This search sought the shear strain between [1-100] and [11-20] giving GaAgO2 (R-3m) a band gap of 1.65 eV, within 0.01 eV. All runs used G0W0@PBEsol with VASP. The geometries came from an earlier relaxation with PBEsol. Runs were possible only at 0, +2.25, +4.5 and +6.75 %.

Run 1 was made at +4.5 % and gave 1.63 eV. Since the result was too low and the direction was not yet known, a run at +6.75 % was added. It returned 1.60 eV. A linear estimate from the last two runs put the target near +3.0 %. The run at +2.25 %, the closest setting available, gave 1.68 eV. Between +2.25 % and +4.5 %, adjacent among the available settings, the result passed through 1.65 eV. Neither run was within the tolerance, however. The best was +4.5 % (1.63 eV). Linear interpolation placed the target at roughly +3.6 %.

The runs were carried out in the following order.

| strain (%) | band gap (eV) |
|---|---|
| 4.5 | 1.63 |
| 6.75 | 1.60 |
| 2.25 | 1.68 |